# Which strain along [100] under uniaxial stress sets the volume per atom of HfTi5N6 (C2/m) to a given value

The aim is the strain along [100] under uniaxial stress at which HfTi5N6 (C2/m) has a volume per atom of 9.756 Å³ (tolerance 0.008 Å³). Runs were done with PBEsol in VASP 6.6.1. There are no runs outside -1.6, -0.8, 0, +0.8 and +1.6 %, so intermediate settings cannot be checked.

I began at 0 % and got 9.708 Å³. Current result: too low. Stretching a crystal usually gives it more volume, so the correction points one way, and +0.8 % is the next run. It gives 9.751 Å³. That is close enough to 9.756 Å³ to be within the tolerance, so no further runs are needed.